**Adjusting the biaxial strain in the (001) plane to obtain the required band gap in SiO2 (rutile)**

Using CP2K with LDA, a series of runs is made to locate the biaxial strain in the (001) plane at which the band gap of SiO2 (rutile) matches 5.442 eV to within 0.020 eV. Only the settings -0.75, 0, +0.75 and +1.5 % are available for these runs.

Run one is made at 0 % and gives 5.682 eV. This is above the target, and a single run does not show which way to move, so a second run is made at +1.5 %. It gives 5.436 eV.

The target is reached to within tolerance, and the search ends. If the runs are interpolated, 5.442 eV itself would be reached at about +1.463 %.